## Tuning the volume per atom of Ti3Nb3Al2C4 (P-3m1) by biaxial strain in the (0001) plane

Target: a volume per atom of 13.254 Å³ ± 0.030 Å³ for Ti3Nb3Al2C4 (P-3m1). Parameter varied: biaxial strain in the (0001) plane. Method: r2SCAN, GPAW. The protocol allows calculations at -1, 0, +1 and +2 % and at no intermediate or further settings.

Starting at -1 %, the calculation yields 12.897 Å³. The current result is too low. It is known that stretching a crystal usually gives it more volume, so the search moves to +1 %, where the value is 13.265 Å³. The value is within the tolerance, which ends the search after two runs. Interpolation between runs: exactly 13.254 Å³ at about +0.94 %.